Adjustment of strain along [010] under uniaxial stress for a prescribed volume per atom of Hf3Nb4C3N4 (Cm)

Calculations with r2SCAN in VASP were used to determine the strain along [010] under uniaxial stress at which the volume per atom of Hf3Nb4C3N4 (Cm) reaches 11.42 Å³, within 0.01 Å³. No settings other than -1, -0.5, 0, +0.5 and +1 % were considered in the calculations.

A first run is made at 0 %. It gives 11.39 Å³. The next run used +0.5 %, which gave 11.42 Å³. This setting was chosen on the side indicated by physics, since stretching a crystal usually gives it more volume and the preceding value was too low. The target 11.42 Å³ is thereby reached within the tolerance, and no further runs were made.